The aim is a mean nearest-neighbour distance of 2.72 Å (within 0.05 Å) among 8 crystals of two elements. TPSS calculations in VASP treat one candidate at a time. The table below lists the known mean atomic mass of every candidate.

| candidate | structure | mean atomic mass (u) |
|---|---|---|
| TaN | rock salt | 97 |
| MgPt | P2_13 | 110 |
| Si7Ge | P-43m | 34 |
| InBi | P4/mmm | 162 |
| NiSb | zinc blende | 90 |
| TlI | CsCl type | 166 |
| PtSi2 | Pnnm | 84 |
| CdO | wurtzite | 64 |

Earlier results for crystals of two elements indicate that those with a higher mean atomic mass mostly have a larger mean nearest-neighbour distance, which is used to guide the search.

The first candidate, PtSi2, gives a mean nearest-neighbour distance of 2.39 Å. Next is MgPt, whose mean atomic mass of 110 u is higher. Its result is 2.66 Å. Since the value is too low, InBi is tried next, having a higher mean atomic mass of 162 u. It yields 3.42 Å. The search concluded without a match. Based on the results obtained and the rule guiding the selection, the desired crystal should have a mean atomic mass between 110 u and 162 u, yet none of the remaining untried candidates falls within this range. The closest computed value, 2.66 Å, was found for MgPt.